**A worked example: screening crystals that contain gallium by band gap**

Which of these 10 crystals that contain gallium has a band gap of 2.867 eV, to within 0.060 eV? To find out, we calculate the band gap for one candidate at a time, using PBE in SIESTA 5.4.2. The atomic positions and cell shapes come from an earlier relaxation with r2SCAN. To guide the search, we can use the mean atomic mass, which is known for all candidates. Here it is:

```
candidate	structure	mean atomic mass (u)
Sc3GaN4	P4/mmm	32.58
MnGaS2I	P2/m	63.14
Ga2InBN4	P3m1	40.14
AlGaBN3	P3m1	24.92
YScGa2N4	P4mm	41.17
Ga3InSb4	P-43m	101.38
TiGa2	I4/mmm	62.44
AlGa3In2As6	Cm	76.28
Zr3Ga2	P4/mbm	82.62
GaInO3	R-3c	46.51
```

Earlier calculations on crystals that contain gallium show a trend that guides our choice: crystals of this kind with a higher mean atomic mass mostly have a smaller band gap.

We begin the search with AlGa3In2As6. The result is 0.306 eV. Too low. So the next pick has a lower mean atomic mass. Sc3GaN4, with 32.58 u, gives 0.227 eV. Here the rule of thumb fails: Sc3GaN4 takes us away from the target. The mean atomic mass is a useful guide, but not the only thing that counts. We go on to the next step. Since the value is too low, a crystal with a lower mean atomic mass is chosen next. This is AlGaBN3, with 24.92 u, and it gives 2.884 eV. This matches the target of 2.867 eV, so this crystal is the one we were looking for. The search took three runs.